**Finding the thickness of a hydrogen-capped film with (100) faces that gives Ge (P4_32_12) a chosen electron affinity**

At which thickness of a hydrogen-capped film with (100) faces does the electron affinity of Ge (P4_32_12) come to 3.891 eV, within 0.009 eV? I answered this with calculations using optB88-vdW in SIESTA 5.4.2. All calculations used structures that had previously been relaxed with r2SCAN. Only 5.9, 8.9, 11.9 and 14.8 Å can be used as settings.

A first run at 8.9 Å results in 3.951 eV. This is above the target, and a single run does not show which way to go, so I made a second run at 11.9 Å. It gives 4.000 eV. The last step went in the wrong direction, so I moved to the other side, to 5.9 Å. It gives 3.891 eV. This is within the tolerance of the target, so I stopped the search here.